# Finding the pressure that gives MoSnO5 (Amm2) a target lattice parameter b

At which pressure does MoSnO5 (Amm2) attain a lattice parameter b of 3.87 Å, within 0.01 Å? MACE-MPA-0 calculations in MACE address this. Within this study, simulations are restricted to 0, 5, 10 and 15 GPa.

A first calculation at 0 GPa returns 3.90 Å. Because pressure usually shortens the lattice parameters, a result that is too high points to 10 GPa as the next setting. This run gives 3.83 Å. The linear estimate from the last two runs is about 4.3 GPa. At 5 GPa, nearest to it, the result is 3.87 Å. Since this matches the target of 3.87 Å within the tolerance, no further runs are needed.

All runs described above are listed below in the order in which they were performed.

```
pressure (GPa),b (Å)
0,3.90
10,3.83
5,3.87
```